For Si5Ge6Sn (Pm), the share of Ge replaced by C is adjusted until the calculated volume per atom lies within 0.60 Å³ of 21.14 Å³. All runs use PBE in GPAW 26.7.0. Only the settings 0, 16.7, 66.7, 83.3 and 100 % can be computed.

Starting at 66.7 %, the result is 15.42 Å³. The value falls short of the target, and the direction of the dependence is not yet known. A second run at 100 % gives 11.42 Å³. From the last two runs a linear estimate gives about 19 %, so the next run is at 16.7 %, the nearest setting to it. It returns 20.92 Å³. The result lies within the tolerance, so the search ends here.